Search among crystals that contain germanium for a set density of states near the Fermi level

The aim is to find, among 9 crystals that contain germanium, one with a density of states near the Fermi level of 0.141 states/eV per atom to within 0.020 states/eV per atom. Each candidate is calculated in turn with vdW-DF-cx in SIESTA. The crystal structures had been relaxed with r2SCAN before these calculations.

The following table gives the known mean atomic mass for all candidates.

```
candidate   structure  mean atomic mass (u)
Ni3IrSiGe3         Pm                 76.78
Ta2SiGe          Immm                115.65
SiGe2C             Cm                 46.34
TiNiSiGe       Pmn2_1                 51.82
Ti2SiGe          Immm                 49.11
Zr3WSi2Ge2         Pm                 82.37
In2GeTe2S2      I-4m2                 88.80
SiGeC            C2/m                 37.58
ZrSi3Ge2C2       P3m1                 43.10
```

Earlier results for crystals that contain germanium show that those with a higher mean atomic mass mostly have a higher density of states near the Fermi level. This guides the choice of candidates. We begin with Ti2SiGe, which gives 0.619 states/eV per atom. Since the value is above the target, we turn to SiGeC, with a lower mean atomic mass of 37.58 u. It returns 0.062 states/eV per atom. A linear estimate from the last two results gives a mean atomic mass of about 39.22 u. The closest remaining candidate is ZrSi3Ge2C2, at 43.10 u, which yields 0.293 states/eV per atom. Status: no match found. The rule guiding the search, together with the results so far, puts the required mean atomic mass between 37.58 u and 43.10 u. None of the candidates not yet computed lies there. Closest result: SiGeC, with 0.062 states/eV per atom.